To find which of 12 crystals that contain niobium reaches a Drude plasma energy of 5.871 eV (within 0.100 eV), I calculated candidates one after the other using PBEsol in VASP. The table below collects the Fermi velocity of the candidates from earlier calculations.

\begin{tabular}{lrr}
\hline
candidate & structure & mean Fermi velocity (×10⁵ m/s) \\
\hline
TiTaNb2 & P4mm & 3.99 \\
HfNbC2 & P4/mmm & 7.10 \\
TaNbMo2 & C2/m & 6.68 \\
NbAg & Cmme & 5.41 \\
NbMo & P2\_1/m & 6.56 \\
TaNbSi2 & Heusler & 4.81 \\
TiNbAl2 & I-4m2 & 3.28 \\
NbW2Mo & P4mm & 7.57 \\
Nb3W & P4/mmm & 5.61 \\
TiNbC & R3m & 3.33 \\
TiNbCu2 & Pmmm & 3.93 \\
NbAlPtRu & P4mm & 3.92 \\
\hline
\end{tabular}

For crystals that contain niobium, previous results suggest that the Fermi velocity and the Drude plasma energy mostly rise together. Candidates with a higher Fermi velocity should therefore have a higher Drude plasma energy, and I chose on that basis.

1. The first candidate was NbW2Mo, and its Drude plasma energy came out as 7.519 eV.
2. With the result too high, NbAg came next because of its lower Fermi velocity (5.41 ×10⁵ m/s). It gave 5.841 eV.

This one fits, and the search ended after two runs.